The task is to find, among 13 crystals of space group Cmcm, one with a volume per atom of 20.45 Å³ to within 0.60 Å³. Candidates are calculated one by one with PBE in Quantum ESPRESSO.

The mean atomic mass of each candidate is already known and is listed below.

| candidate | mean atomic mass (u) |
|---|---|
| TiFeO3 | 30.34 |
| K2LiP | 29.03 |
| NaHO | 13.33 |
| Na3TiF8 | 22.40 |
| CrCoO4 | 29.15 |
| LiVNiO4 | 25.80 |
| KFe2Se3 | 64.62 |
| La3ReO8 | 60.91 |
| BaCdSeO | 86.18 |
| ZrPbH3 | 60.29 |
| MgCr2O4 | 27.47 |
| YAlGe | 62.84 |
| NaNbO3 | 32.78 |

Among crystals of space group Cmcm, a higher mean atomic mass has mostly gone with a larger volume per atom in earlier results, and the choice is guided by this. Starting with La3ReO8, one obtains 14.35 Å³. With the result below the target, BaCdSeO follows, having a mean atomic mass of 86.18 u, which is higher. Its result is 23.94 Å³. The value lies above the target, so KFe2Se3, whose mean atomic mass of 64.62 u is lower, is calculated next, giving 25.26 Å³. Contrary to the rule of thumb, KFe2Se3 lies further from the target, which shows that the mean atomic mass is not all that counts. With the result above the target, YAlGe follows, having a mean atomic mass of 62.84 u, which is lower. Its result is 20.50 Å³. With the target of 20.45 Å³ met within the tolerance, the search ends here, after four runs, with this crystal.